Which of the 14 crystals that contain lead has a mean nearest-neighbour distance within 0.04 Å of 1.96 Å? I calculated the candidates in turn with PET-OMat-S, using UPET. Each candidate's mean atomic mass, which was available beforehand, is given below.

| candidate | mean atomic mass (u) |
|---|---|
| BaTi2PbO6 (Amm2) | 53.6 |
| Sn3PbSe8 (Cmmm) | 99.6 |
| ZnSnPbSe3 (P3m1) | 104.7 |
| CdPb4SeS4 (Cm) | 114.8 |
| PbBi2Te4 (I-4m2) | 162.2 |
| CdPbSeS (P6_3mc) | 107.7 |
| CdPbTe2 (R-3m) | 143.7 |
| Ba2TiPbO6 (Fm-3m) | 62.6 |
| SiGeSn2Pb2 (P3m1) | 125.4 |
| Si4PbC5 (I-4m2) | 38.0 |
| Ge3Pb (P-6m2) | 106.3 |
| Pb2O3 (P2_1/c) | 92.5 |
| InCo3PbS2 (R-3m) | 80.4 |
| Tl2CuPb2O6 (I4/mmm) | 89.3 |

Earlier results for crystals that contain lead show that those with a higher mean atomic mass mostly also have a larger mean nearest-neighbour distance, and this is used to guide the choice of candidates.

1. For the first candidate, ZnSnPbSe3, the mean nearest-neighbour distance comes out as 2.69 Å.
2. That is too high, so the next candidate should have a lower mean atomic mass: Si4PbC5, at 38.0 u. It gave 1.94 Å.

The result agrees with 1.96 Å, which identifies this crystal as the one sought.